Selecting crystals that contain oxygen by Sommerfeld coefficient

Calculations with PBEsol+DMFT in w2dynamics, done one candidate at a time, are used to find which of 16 crystals that contain oxygen has a Sommerfeld coefficient of 0.893 mJ/(K²·mol of atoms) within 0.200 mJ/(K²·mol of atoms). The geometries used here come from an earlier relaxation with PBEsol. DMFT describes the paramagnet at 600 K. Below, the maximum instantaneous d-shell moment of each candidate is given as found in earlier calculations.

```
candidate         structure  max. instantaneous moment of a d shell (μB)
RuSbO3                  R3c                                        1.348
La2CuO4              I4/mmm                                        0.741
Lu2CuO4              I4/mmm                                        0.800
LaNiPO               P4/nmm                                        1.007
NdCuO3     cubic perovskite                                        0.945
NbGe3O8                Cmmm                                        1.428
VO2                  rutile                                        1.571
RuWMoO8                  Cm                                        1.580
TiVO4                Pmn2_1                                        1.582
BaMoO3     cubic perovskite                                        1.775
SrMoO3               I4/mcm                                        1.751
VSiO2                  R-3m                                        1.840
YCuO3      cubic perovskite                                        0.952
TiVO4                I4_1md                                        1.572
Mg2NbO3               P-3m1                                        1.534
Y2CuO4               I4/mmm                                        0.795
```

Among crystals that contain oxygen, a larger maximum instantaneous d-shell moment has mostly gone with a larger Sommerfeld coefficient in earlier results, and the search uses this to choose.

1. A first calculation, for TiVO4 (Pmn2_1), yields 5.262 mJ/(K²·mol of atoms).
2. With the result too high, Y2CuO4 is chosen for its smaller maximum instantaneous d-shell moment of 0.795 μB. It returns 0.518 mJ/(K²·mol of atoms).
3. A straight line through the last two results puts the target at a maximum instantaneous d-shell moment of about 0.857 μB. Of the remaining candidates, Lu2CuO4 comes nearest (0.800 μB) and gives 0.519 mJ/(K²·mol of atoms).
4. Since the result falls short of the target, NdCuO3 follows, its maximum instantaneous d-shell moment being larger at 0.945 μB. The result is 0.641 mJ/(K²·mol of atoms).
5. On a straight line through the previous two results, the target falls at a maximum instantaneous d-shell moment of about 1.245 μB. Next is RuSbO3 (1.348 μB), giving 1.456 mJ/(K²·mol of atoms).
6. The last two points, taken on a straight line, suggest a maximum instantaneous d-shell moment of about 1.070 μB. The best remaining match is LaNiPO, with 1.007 μB, and its result is 0.823 mJ/(K²·mol of atoms).

That value meets the target of 0.893 mJ/(K²·mol of atoms), so this crystal is the one looked for.